## Which share of Cd replaced by Zn gives Cd4Te2SeS (Amm2) the formation energy I wanted

I wanted to find the share of Cd replaced by Zn at which Cd4Te2SeS (Amm2) has a formation energy of -0.583 eV/atom, give or take 0.003 eV/atom, and used SevenNet-l3i5 in SevenNet to get there. I can only run the calculations at 0, 25, 50, 75 and 100 %, so the answer has to come from one of those settings.

My first run was at 50 %, which gives -0.545 eV/atom. That is too high, and one run doesn't tell me which way to go, so I made a second run at 100 %. It gives -0.582 eV/atom. Since this is within the tolerance, I ended the search here.